**A search among crystals that contain gallium for a chosen effective electron mass**

PBE calculations in FLEUR MaX-R8.1, done one candidate at a time, are used to find which of 14 crystals that contain gallium has an effective electron mass within 0.02 mₑ of 0.08 mₑ. The atomic positions and cell shapes had already been relaxed with PBEsol, not with the method used for these calculations.

From earlier calculations we already know the minimum direct gap of every candidate, as the following table shows.

\begin{tabular}{lrr}
\hline
candidate & structure & minimum direct gap (eV) \\
\hline
Ga2O3 & R-3c & 3.0 \\
AlGa2SbAs2 & I-4m2 & 0.3 \\
GaInP2 & P-4m2 & 1.0 \\
Al2GaInO6 & P-3m1 & 2.9 \\
GaN & wurtzite & 1.9 \\
LiGaS2 & R-3m & 1.6 \\
Sc5GaN6 & C2/m & 1.2 \\
YScGaN3 & P3m1 & 1.8 \\
Al2Ga2SbAs3 & P-4m2 & 0.7 \\
ScGa2InO6 & R3 & 3.1 \\
YGaN2 & P3m1 & 1.2 \\
YGa2N3 & P-3m1 & 1.4 \\
SrLaGaO4 & I4mm & 3.6 \\
LiGaO2 & P4/mmm & 1.2 \\
\hline
\end{tabular}

Earlier results for crystals that contain gallium show that those with a larger minimum direct gap mostly have a larger effective electron mass, and we use this to guide the choice.

The first candidate is YGa2N3, and its effective electron mass comes out as 0.31 mₑ.

The value is too high. AlGa2SbAs2, whose minimum direct gap is smaller at 0.3 eV, comes next and gives 0.04 mₑ.

We next take Al2Ga2SbAs3, whose minimum direct gap of 0.7 eV is closest to the linear estimate of 0.5 eV from the last two results. It gives 0.07 mₑ.

This crystal meets the target within the tolerance, and no further candidates need to be checked.